**Selection among crystals that contain strontium by density of states near the Fermi level**

Candidates are calculated one after another until one has a density of states near the Fermi level of 0.37 states/eV per atom, within 0.01 states/eV per atom. The pool holds 14 crystals that contain strontium. The method is LAK in VASP.

The table gives the known mean atomic mass for every candidate.

| candidate | structure | mean atomic mass (u) |
|---|---|---|
| SrPd2As2 | I4/mmm | 90.1 |
| SrPtGe3 | I4mm | 100.1 |
| BaSrZrNbO6 | F-43m | 50.5 |
| SrIr2PbO6 | P-6m2 | 77.5 |
| Sr2FeSnO6 | Fm-3m | 44.6 |
| Sr2NbBiO6 | P4/mmm | 57.3 |
| Sr2ZrFeO6 | Fm-3m | 41.8 |
| SrMg2Pb | P4/mmm | 85.9 |
| SrSnSe3 | cubic perovskite | 88.6 |
| BaSrTa2O6 | P4/mmm | 68.3 |
| Sr2N | R-3m | 63.1 |
| Sr2TiBiO6 | Fm-3m | 52.8 |
| SrAl2Si2 | P-3m1 | 39.6 |
| SrPtSi3 | I4mm | 73.4 |

The choice of candidate follows a rule for crystals that contain strontium. In earlier results, a higher mean atomic mass mostly came with a higher density of states near the Fermi level. Candidate one is Sr2FeSnO6. The calculated value is 0.14 states/eV per atom. A result that is too low calls for a higher mean atomic mass. The candidate SrIr2PbO6 has 77.5 u. It yields 0.46 states/eV per atom. The last two results, joined by a straight line, suggest a mean atomic mass of about 68.2 u. Among those left, BaSrTa2O6 (68.3 u) is closest, and it gives 0.26 states/eV per atom. The linear estimate from the last two results is a mean atomic mass of roughly 73.4 u. SrPtSi3, with 73.4 u, is the closest of those left, and its result is 0.28 states/eV per atom. No match was found. For the wanted crystal, the mean atomic mass should lie between 73.4 u and 77.5 u. This follows from the results so far and from the rule that guided the search. No candidate left untried falls between these values. The result nearest to this range was that of SrPtSi3, at 0.28 states/eV per atom.